This memo tracks a search: for AlGaAsP (Pmc2_1), what pressure brings the mean nearest-neighbour distance to 2.381 Å within 0.001 Å? Each run uses CHGNet 0.3.0 in the chgnet package. We can run the calculations at 0, 0.5, 1, 1.5 and 2 GPa and at no other settings.

We start at 0 GPa and get 2.402 Å. So far the result is too high. We know that pressure usually brings the atoms closer together, so that points to 1 GPa as the next setting. It gives 2.387 Å. A straight line through the last two runs reaches the target at about 1.40 GPa. The nearest available setting is 1.5 GPa, which gives 2.381 Å. That result is within the tolerance, which wraps up the search after three runs.